Among 9 antimony-doped crystals, a crystal with a change in volume per atom of 1.4 % within 0.1 % is sought. The change in volume per atom is obtained for one candidate after another from r2SCAN calculations in VASP 6.6.1. Values of the distance to the site's neighbours from earlier calculations are available for all candidates and are tabulated below.

| candidate | crystal structure | defect | mean distance to neighbours (Å) |
|---|---|---|---|
| MgS | rock salt | Sb-doped, cell of 54 atoms | 2.77 |
| CuSn | NiAs type | Sb-doped, cell of 32 atoms | 2.69 |
| SiGe | I2_12_12_1 | Sb-doped, cell of 32 atoms | 2.60 |
| Nb3Ge | Pm-3n | Sb-doped, cell of 32 atoms | 2.94 |
| RbZn4As3 | P4/mmm | Sb-doped, cell of 32 atoms | 2.75 |
| SiN2 | Pa-3 | Sb-doped, cell of 24 atoms | 2.15 |
| Ag3PS4 | Pmn2_1 | Sb-doped, cell of 32 atoms | 2.52 |
| Nb3Sn | Pm-3n | Sb-doped, cell of 32 atoms | 2.95 |
| Pb5Se4S | R-3m | Sb-doped, cell of 30 atoms | 2.94 |

The selection relies on a trend seen in earlier results for antimony-doped crystals: those with a larger distance to the site's neighbours mostly have a smaller change in volume per atom.

The search begins with Sb-doped CuSn. Its change in volume per atom is calculated as 0.2 %.

Since the result falls short of the target, the next candidate should have a smaller distance to the site's neighbours. This is Sb-doped Ag3PS4 (2.52 Å), which gives 1.4 %.

The crystal sought has thus been found after two runs.